I tried to determine the pressure at which HgPbS2 (R3m) reaches a density of 8.26 g/cm³, allowing a deviation of 0.04 g/cm³. All runs were done with PET-MAD-S 1.6+D3(BJ) in UPET 0.3.1. Runs were possible only at 0, 1.5, 3, 4.5 and 6 GPa, so I had to choose from these values.

I began with a run at 4.5 GPa, which gave 8.85 g/cm³.

The value so far was too high. Since pressure raises the density, I moved to 3 GPa, which gave 8.68 g/cm³.

A straight line through the last two runs reaches the target at about -0.7 GPa. The nearest setting I could use was 0 GPa, and it gave 8.27 g/cm³.

That is close enough to the target of 8.26 g/cm³, and the search ended after three runs.